### Worked exercise: finding the strain along [0001] under uniaxial stress that gives SiC (P6_3mc) a chosen maximum zone-centre phonon frequency without LO shift

Exercise: find the strain along [0001] under uniaxial stress for which the maximum zone-centre phonon frequency without LO shift of SiC (P6_3mc) equals 939 cm⁻¹ to within 2 cm⁻¹. We use PBEsol, as implemented in Quantum ESPRESSO 7.5. Runs are possible only at the settings -3, -2, -1 and 0 %.

At 0 %, the calculation gives 910 cm⁻¹. A first result below the target at the outermost setting leaves only one direction open. The search therefore turns to −1 % and finds 924 cm⁻¹. The linear estimate is −2.1 %. Of the available settings, −2 % is nearest. It yields 938 cm⁻¹. The value matches the target within the tolerance. The search is complete after three runs.